Using PBE+D3(BJ) in VASP 6.6.1, I search for the pressure at which the density of ZnSiN2 (P-6m2) equals 4.60 g/cm³, within 0.01 g/cm³. For this question, I am limited to 0, 1.5, 3 and 6 GPa.

At 0 GPa the calculation gives 4.37 g/cm³.

My result is too low at this point. Since pressure raises the density, the next setting should be 3 GPa. It gives 4.49 g/cm³.

A straight line through the last two runs reaches the target at about 5.7 GPa. The nearest setting available is 6 GPa, which gives 4.60 g/cm³.

That meets the tolerance, and the search is complete.